# Selecting among crystals of three elements by volume per atom

Goal: a volume per atom of 33.44 Å³, within 0.80 Å³, among 14 crystals of three elements. Candidates are calculated singly with r2SCAN in VASP 6.6.1. The mean atomic mass of each candidate is already known and is listed below.

```
candidate         structure  mean atomic mass (u)
NaBiSe2                P3m1                  97.5
Hg6TeS5                P31m                 124.3
Hf3WO8                 C2/m                  70.6
Nb2AsC             P6_3/mmc                  68.2
In3BN4                 R-3m                  51.4
Ge4Te3Se             P4/mmm                  94.0
BiSbSe3                 R3m                 113.5
ZnCu3S4               P-43m                  48.0
LaAlGe               I4_1md                  79.5
Zn4Se3S                Amm2                  66.3
Ti2SiC                 Pmmn                  34.0
LaPd2P2              I4/mmm                  82.7
ScNbO4                 Cmmm                  33.6
RbGeBr3    cubic perovskite                  79.6
```

Among crystals of three elements, a higher mean atomic mass mostly goes with a larger volume per atom, as earlier results show. The search uses this to pick candidates.

1. First comes ZnCu3S4, whose volume per atom is 17.79 Å³.
2. Too low, so we move to a higher mean atomic mass. For NaBiSe2, with 97.5 u, the result is 33.37 Å³.

This crystal is the one sought, and the search ends.